Among 9 films with (010) faces that contain nitrogen, I search for a work function of 4.450 eV within 0.090 eV, using r2SCAN in VASP for one candidate after another. The table gives the mean nearest-neighbour distance of each candidate, taken from earlier calculations.

```json
[
  {"candidate": "Ta3CN2(010)", "crystal structure": "Amm2", "film": "9.0 Å", "mean nearest-neighbour distance (Å)": 2.0374},
  {"candidate": "Ta2NbCN2(010)", "crystal structure": "Amm2", "film": "4.6 Å", "mean nearest-neighbour distance (Å)": 2.0012},
  {"candidate": "Zr2Hf3N5(010)", "crystal structure": "Immm", "film": "6.8 Å", "mean nearest-neighbour distance (Å)": 2.2026},
  {"candidate": "Ti3MoN2(010)", "crystal structure": "Imm2", "film": "4.2 Å", "mean nearest-neighbour distance (Å)": 2.0118},
  {"candidate": "HfTiCrN3(010)", "crystal structure": "Imm2", "film": "6.5 Å", "mean nearest-neighbour distance (Å)": 2.0995},
  {"candidate": "ZrNb2CN2(010)", "crystal structure": "Immm", "film": "4.5 Å", "mean nearest-neighbour distance (Å)": 2.1578},
  {"candidate": "HfTiN2(010)", "crystal structure": "Pmmn", "film": "8.7 Å", "mean nearest-neighbour distance (Å)": 2.1188},
  {"candidate": "Ta5NbC3N3(010)", "crystal structure": "Amm2", "film": "9.1 Å", "mean nearest-neighbour distance (Å)": 2.0524},
  {"candidate": "HfTi2CN2(010)", "crystal structure": "Imm2", "film": "4.3 Å", "mean nearest-neighbour distance (Å)": 2.0965}
]
```

For films with (010) faces that contain nitrogen, a larger mean nearest-neighbour distance has mostly gone with a smaller work function in earlier results, and this guided my choice. For HfTiN2(010), the first candidate, I get 2.204 eV. Too low, so next comes Ta2NbCN2(010) with a smaller mean nearest-neighbour distance of 2.0012 Å, giving 4.452 eV. The search ends with Ta2NbCN2(010), which gives 4.452 eV, after two runs.